**Searching crystals that contain mercury for a target minimum direct gap**

In this example we had 11 crystals that contain mercury and wanted to find one with a minimum direct gap of 0.30 eV, within 0.05 eV. We calculated the minimum direct gap with LDA in GPAW 26.7.0, one candidate at a time. All structures had been relaxed with PBEsol before we ran the calculations described here. The table below lists the mean atomic mass of each candidate, which was already known before the search.

```
candidate	mean atomic mass (u)
Mg3Zn2HgO6 (Cm)	41.7
Rb4HgP2 (R-3m)	86.3
ZnHgS2 (P2)	82.5
MgZn3Hg2Te6 (Cm)	115.6
MgHgSnSe2S2 (C2)	80.8
Hg3Pb3Te4Se2 (P3m1)	157.6
HfCu2HgS4 (I-42m)	79.3
CsHgBr3 (P6_3mc)	114.6
MgZn3Hg2Se6 (Cm)	91.3
TiHgO3 (R-3c)	59.3
MgAl4HgO8 (F-43m)	32.9
```

We used a trend seen in earlier results for crystals that contain mercury: those with a higher mean atomic mass mostly had a smaller minimum direct gap. This guided which candidate we picked.

We began with Mg3Zn2HgO6 and obtained a minimum direct gap of 0.71 eV. We were above the target. Following the rule of thumb, we tried TiHgO3, whose mean atomic mass of 59.3 u is higher. The result was 1.41 eV. Against the rule of thumb, TiHgO3 took us further from the target. This showed that the mean atomic mass alone did not decide the result, and the search went on. Since the value was too high, the next candidate needed a higher mean atomic mass. We took MgZn3Hg2Te6 (115.6 u), which gave 0.30 eV. Its result fell within the tolerance of the target, and we ended the search after three runs.